### Tuning the density of GaIn3Se4 (P3m1) by strain along [1-100] under uniaxial stress

The strain along [1-100] under uniaxial stress giving GaIn3Se4 (P3m1) a density of 5.433 g/cm³ (within 0.006 g/cm³) is sought. Each run uses PET-OMat-S+D3(BJ) in UPET. Runs are available only at -2.4, -1.2, 0, +1.2 and +2.4 %.

Run 1, at 0 %: 5.372 g/cm³. Value so far is too low. Since stretching a crystal usually lowers its density, the next setting is -2.4 %, which gives 5.437 g/cm³. The result is close enough to 5.433 g/cm³. Search ends. Interpolated setting for exactly 5.433 g/cm³: about -2.25 %.